**Finding the share of Si replaced by Sn that gives SiGe (wurtzite) the wanted Young's modulus**

Using r2SCAN in the unnamed plane-wave code, I search for the share of Si replaced by Sn at which the Young's modulus of SiGe (wurtzite) equals 92.0 GPa, within 1.0 GPa. For this question, I am limited to 0, 33.3, 50, 83.3 and 100 %.

I begin at 50 %, which gives 117.4 GPa. The value so far is too high, but I do not yet know which way to go. A second run at 100 % gives 88.4 GPa.

The runs at 50 % and 100 % bracket the target. A run at 83.3 %, in between, gives 95.2 GPa. Between the neighbouring settings 83.3 % and 100 % the result passes 92.0 GPa, but neither of them comes within the tolerance. Of the two, 83.3 % is closer, giving 95.2 GPa. If I draw a straight line between them, it meets the target at roughly 91 %.

To close, I list the runs described above in the table below, kept in the order in which I ran them.

```
share replaced (%)  Young's modulus (GPa)
50                                  117.4
100                                  88.4
83.3                                 95.2
```